The question is this. At which share of O replaced by S does the volume per atom of Li2O (antifluorite) reach 15.13 Å³, within 0.40 Å³? We answer it with calculations using PET-OMAD-S in UPET. Runs can only be made at 0, 25, 50, 75 and 100 %.

We start at 25 %. The result is 9.69 Å³. We are below the target so far. To learn which way to go, we calculate at 0 % as well, which gives 8.00 Å³.

The direction was wrong. A run on the opposite side, at 50 %, gives 11.37 Å³. The change helped, yet the target is still ahead. The next run, at 100 %, yields 15.05 Å³. The result lies within the tolerance, so no further runs are needed.